### Workflow record: density of states near the Fermi level of TaNb2N3 (P-6m2) controlled by thickness of a film with (11-20) faces

This search looked for the thickness of a film with (11-20) faces that brought the density of states near the Fermi level of TaNb2N3 (P-6m2) to 0.85 states/eV per atom, with a tolerance of 0.02 states/eV per atom, using PBEsol in Quantum ESPRESSO 7.5. The set of settings at which runs could be made was restricted to 4.4, 5.9, 7.3 and 8.8 Å.

Starting at 8.8 Å, the calculated value was 0.54 states/eV per atom. The first run sat at one end of the range of settings and fell short of the target. With settings left on one side only, 7.3 Å was chosen next. It gave 0.55 states/eV per atom. The last step had gone the right way but not far enough, so the next run was made at 5.9 Å, further on. It gave 0.62 states/eV per atom. The direction was right but the distance too short, so 4.4 Å was tried next and gave 0.86 states/eV per atom. With the result within the tolerance around the target of 0.85 states/eV per atom, the search was complete after four runs.